# Among crystals of two elements, a crystal with the wanted Young's modulus

Which of these 12 crystals of two elements has a Young's modulus of 150.46 GPa, to within 6.00 GPa? We work through them one at a time with rev-vdW-DF2 in VASP.

Before starting, it helps to have the volume per atom of each candidate at hand. These values come from earlier calculations:

\begin{tabular}{lrr}
\hline
candidate & structure & volume per atom (Å³) \\
\hline
HC & P-3m1 & 6.38 \\
NiO & I4/mmm & 8.92 \\
MgI2 & CdI2 type & 34.17 \\
CaCl2 & R-3m & 27.30 \\
NiO & P4/nmm & 10.36 \\
CdO & rock salt & 13.34 \\
P2O3 & Fd-3m & 16.60 \\
PbSe & NiAs type & 29.71 \\
BN & P-6m2 & 8.84 \\
PtSe2 & CdI2 type & 20.58 \\
HgCl2 & R-3m & 25.87 \\
NiBr2 & R-3m & 23.26 \\
\hline
\end{tabular}

Earlier results for crystals of two elements show that those with a larger volume per atom mostly have a lower Young's modulus. We use this to guide the choice among the candidates.

We start with HC, which gives 156.98 GPa.

Above target, so we go to BN, whose volume per atom is larger at 8.84 Å³. Result: 234.95 GPa.

The result for BN moved away from the target, against the rule of thumb, so the volume per atom is not all that counts. We carry on with the search. To bring the value down we choose a larger volume per atom: PtSe2 has 20.58 Å³ and gives 92.36 GPa.

A linear estimate from the last two results points to a volume per atom of about 15.80 Å³. The closest remaining candidate is P2O3, at 16.60 Å³. It gives 12.91 GPa.

With P2O3 we went further from the target instead of closer. The volume per atom clearly does not decide everything, but we continue. Since we fell short, we look for a smaller volume per atom. NiO (I4/mmm), at 8.92 Å³, gives 153.13 GPa.

That is close enough to 150.46 GPa, and this crystal is the one we were after.